The task was to find the pressure at which the lattice parameter a of Ta2NbCo9 (P4/mmm) reached 3.61 Å, within 0.01 Å. This was answered with calculations using PBE in VASP. Only the settings 0, 5, 10 and 15 GPa were accessible to the calculations.

At 0 GPa, the first calculation gave 3.63 Å. So far the value had been too high. It is established that pressure usually shortens the lattice parameters, so 10 GPa was chosen for the next run, and it gave 3.59 Å. Drawing a straight line through the last two results gave about 5.0 GPa for the target. The run at 5 GPa, the nearest possible setting, gave 3.61 Å. This met the requirement, and no further runs were made.